# Search over strain along [100] under uniaxial stress for a target volume per atom of HfTiO4 (Pmmm)

Which strain along [100] under uniaxial stress gives HfTiO4 (Pmmm) a volume per atom of 11.252 Å³ within 0.007 Å³? Calculations with PBEsol in VASP answer this. No settings other than -3.6, -2.4, -1.2 and 0 % can be run.

At 0 %, the first calculation yields 11.401 Å³. The current value is too high. It is known that stretching a crystal usually gives it more volume. Accordingly, −2.4 % comes next and yields 11.305 Å³. A linear estimate from the last two points gives about −3.7 %. The closest setting available, −3.6 %, gives 11.254 Å³. This is within the tolerance, so the search ends after three runs.

The runs, in the order in which they were made:

| strain (%) | volume per atom (Å³) |
|---|---|
| 0 | 11.401 |
| −2.4 | 11.305 |
| −3.6 | 11.254 |